Thickness of a film with (100) faces as a control on the density of states near the Fermi level of WMoSi4 (C2/m)

At which thickness of a film with (100) faces does the density of states near the Fermi level of WMoSi4 (C2/m) reach 0.28 states/eV per atom, within 0.04 states/eV per atom? We answer this with PBE calculations in GPAW. These calculations start from structures relaxed with PBEsol. The calculations can be set up for the following settings and no others: 3.9, 7.8, 11.7 and 15.6 Å.

The first run, at 3.9 Å, gives 1.11 states/eV per atom. The first result, taken at an end of the range, was too high. This leaves only one direction open. Running with 11.7 Å gives 0.40 states/eV per atom. Still on the same side of the target, we go on to 15.6 Å. This gives 0.29 states/eV per atom. This falls within the tolerance. The search is complete after three runs.